The task is to find, among 11 crystals of two elements, a crystal with a density of 8.8 g/cm³, within 0.2 g/cm³. We calculate the density for one candidate after another, with PBE in VASP 6.6.1. The table below lists the mean atomic mass of each candidate, which is already known.

```
candidate    structure  mean atomic mass (u)
CsV3        Cu3Au type                    71
InP                 Cm                    73
SnSe2         P4_2/nmc                    92
GaP2          fluorite                    44
Cr2Re      cubic Laves                    97
NdHf            I4/mmm                   161
BeSe3         P6_3/mmc                    61
BC5              F-43m                    12
Er5Br           P6/mmm                   153
Si2Sb             Fmmm                    59
BaMo2            F-43m                   110
```

To choose among the candidates, we use a trend seen in earlier results for crystals of two elements: those with a higher mean atomic mass mostly show a higher density. The first candidate is BaMo2, and its density comes out as 7.4 g/cm³. We are below the target, and a crystal with a higher mean atomic mass comes next: Er5Br, at 153 u. Its result is 8.2 g/cm³. This is too low, so we turn to a crystal with a higher mean atomic mass: NdHf, whose mean atomic mass is 161 u. It gives 8.9 g/cm³. That matches the target of 8.8 g/cm³, so this is the crystal we wanted, and the search is complete after three runs.